## Selecting among crystals that contain rubidium a crystal with a chosen minimum direct gap

Here we search 11 crystals that contain rubidium for one with a minimum direct gap of 2.251 eV, accepting a deviation of 0.200 eV. The calculations, made one candidate at a time, use HSE06@PBE in GPAW. All structures had been relaxed beforehand, using PBEsol.

To guide the search we use the mean atomic mass, which is known for each candidate and shown in the following table.

\begin{tabular}{lr}
\hline
candidate & mean atomic mass (u) \\
\hline
Rb3BrCl2 (P-3m1) & 67.9 \\
Rb2PtTe2 (Immm) & 124.2 \\
Rb2LiRhF6 (P-3m1) & 39.5 \\
RbInBr4 (P2\_1/c) & 86.7 \\
Rb2LaAgCl6 (Fm-3m) & 63.0 \\
Rb3Sb (P6\_3/mmc) & 94.5 \\
RbK2Cl3 (I4/mmm) & 45.0 \\
CsRbCl2 (P-3m1) & 72.3 \\
Rb2S (Pnma) & 67.7 \\
RbAuBr4 (P2\_1/c) & 100.3 \\
RbLaSn2O6 (P4/mmm) & 55.8 \\
\hline
\end{tabular}

It helps to know a trend seen in earlier results for crystals that contain rubidium: a higher mean atomic mass usually comes with a smaller minimum direct gap. We rely on this trend when picking candidates.

1. For the first run we choose RbAuBr4, and obtain 2.641 eV.
2. Since the value is too high, the next candidate should have a higher mean atomic mass. We take Rb2PtTe2 (124.2 u) and find 2.280 eV.

This crystal therefore meets the target of 2.251 eV, and the search is complete. It took two runs.